This search goes through 12 crystals that contain palladium, one at a time, until one shows a transverse speed of sound of 1.67 km/s within 0.05 km/s. Method: LDA in VASP 6.6.1. The candidates, with volume per atom as known from earlier calculations:

```
candidate           volume per atom (Å³)
CaPd (CsCl type)                  19.980
BePd (CsCl type)                  10.714
Ni3Pd (Cu3Au type)                11.186
Li2AlPd (F-43m)                   13.344
Na2PdC2 (P-3m1)                   17.012
Zn2PdRu (Pmm2)                    13.362
PdSn2 (fluorite)                  21.797
PdPt3Si4 (Pm)                     14.656
AuPd (P4/mmm)                     15.362
GaPd (CsCl type)                  14.020
Pd3Pb (Cu3Au type)                16.065
Be5Pd (F-43m)                      8.545
```

In crystals that contain palladium, volume per atom is a useful guide, since earlier results mostly pair a larger volume per atom with a lower transverse speed of sound.

The search begins with Li2AlPd, whose transverse speed of sound is 2.79 km/s.

Since the value is too high, Na2PdC2 is tried next for its larger volume per atom of 17.012 Å³. It gives 2.60 km/s.

That is too high, so the next candidate should have a larger volume per atom: CaPd, with 19.980 Å³, which gives 1.84 km/s.

The last two results give a linear estimate of about 20.644 Å³ for the volume per atom. Among the remaining crystals PdSn2 is closest, at 21.797 Å³. It gives 1.66 km/s.

Close enough to 1.67 km/s, so this crystal is the one looked for.